We seek the pressure at which NaLi2F3 (Immm) has a change in volume per atom of -6.7 %, to within 0.3 %. The answer comes from PBE calculations run in CP2K 2026.2. The accessible settings are limited to 1.5, 3, 4.5 and 6 GPa.

A first run at 6 GPa gives -8.6 %. The opening run, at an outermost setting, returned a value below the target. All remaining candidates lie on one side of it. The search continues with 4.5 GPa, which gives -6.8 %. This lies within the tolerance of the target, and the search ends.